Finding the biaxial strain in its plane that gives Ge2CO2 (single layer) a target band gap

Calculations with PBE+D3 in CP2K 2026.2 are used to find out at which biaxial strain in its plane the band gap of Ge2CO2 (single layer) equals 1.60 eV, to within 0.02 eV. Calculations are possible at -3, -1.5, 0, +1.5 and +3 %. Settings in between these values are not covered.

Starting at +3 %, the calculation returns 1.48 eV. The first run used the setting at one end of the available range, and its result was too low. Only settings on one side of it remain, so the next run uses +1.5 %, which gives 1.59 eV. With this result inside the tolerance, the workflow stops, having used two runs in total.